## Mean nearest-neighbour distance of Zr4Al3C6 (P6_3/mmc) as a function of shear strain between [0001] and [11-20]

For Zr4Al3C6 (P6_3/mmc), the mean nearest-neighbour distance depends on shear strain between [0001] and [11-20]. Which value gives 2.164 Å, within 0.001 Å? MACE-MPA-0 calculations in MACE decide. Only a limited set of settings is available. It consists of 0, +1.2, +2.4 and +3.6 %.

The first run, at 0 %, gives 2.180 Å. At the end of the range, the first run gave a value that is too high. That leaves settings on one side only. Next is +2.4 %, which gives 2.169 Å. The linear estimate from the last two runs is +3.5 %. Nearest to that is +3.6 %, which gives 2.164 Å. Close enough. The target of 2.164 Å is reached, and the search ends after three runs.

All runs so far appear in the next table. They are given in the order in which they were made.

```
strain (%)	mean nearest-neighbour distance (Å)
0	2.180
2.4	2.169
3.6	2.164
```